Calculations with rev-vdW-DF2 in CP2K 2026.2 are carried out at several values of the strain along [1-100] under uniaxial stress until the band gap of HfSeS (P3m1) lies within 0.008 eV of 0.559 eV. Calculations are available at the following settings only: -1.5, -0.75, 0, +0.75 and +1.5 %.

At −0.75 %, the starting point, the result is 0.637 eV. The value exceeds the target. As one run does not reveal the direction, 0 % is tried next, giving 0.715 eV. From the last two runs, a linear estimate puts the target at about −1.50 %. At −1.5 %, the nearest setting to this, the result is 0.556 eV. This falls within the tolerance of the target, so the search ends.